Finding the number of layers at which Ga2TeSe (P6_3mc) reaches a target band gap

This section seeks the number of layers that brings the band gap of Ga2TeSe (P6_3mc) to 0.8 eV, within 0.1 eV. The calculations are done with revTPSS in VASP 6.6.1. All calculations start from structures relaxed earlier with r2SCAN+D3(BJ). Only the settings 1, 2, 3 and 4 layers were available for the runs.

With 1 layer as the first setting, the result is 1.5 eV. A value that is too high at an end of the range leaves just one direction to go. So the search moves to 2 layers. This run gives 1.1 eV. The last step went the right way but not far enough, so the next run is at 4 layers, further on. It gives 0.5 eV. Choosing 3 layers, which lies between 2 layers and 4 layers, where the target is bracketed, gives 0.8 eV. The tolerance is satisfied at this point, which concludes the search.